# SiPbC2 (P-4m2): adjusting share of Si replaced by Ge to reach a chosen lattice parameter a

This search fixes the share of Si replaced by Ge for which SiPbC2 (P-4m2) reaches a lattice parameter a of 3.4055 Å, give or take 0.0040 Å. Calculations: PET-OMat-S, UPET 0.3.1. The setup allows runs at 0, 25, 50, 75 and 100 % and at no other settings.

Starting point 50 %. Result: 3.4393 Å. That is too high, and one run does not show which way to go. A second run at 0 % gives 3.3953 Å. The runs at 0 % and 50 % enclose the target. At 25 %, between the two, we obtain 3.4170 Å. The target of 3.4055 Å lies between the results for 0 % and 25 %, which are neighbouring settings, but neither result falls within the tolerance. The closest is 0 %, with 3.3953 Å. A straight line between the two results reaches the target at about 12 %. The search ends without a match.

The following table collects the runs above in chronological order.

| share replaced (%) | a (Å) |
|---|---|
| 50 | 3.4393 |
| 0 | 3.3953 |
| 25 | 3.4170 |